The task is to find the share of Ir replaced by Cu at which the mean nearest-neighbour distance of Ir (fcc) reaches 2.654 Å, within 0.009 Å. Each run is a PET-OMat-S calculation in UPET. The workflow accepts 0, 25, 50, 75 and 100 % as settings and no others.

Starting at 75 %, the run returns 2.610 Å. The value is below the target, and the direction is not yet known. A second run is made at 50 %, giving 2.656 Å. With this result inside the tolerance, the workflow finishes after two runs. By interpolation, the setting for exactly 2.654 Å is about 51.1 %.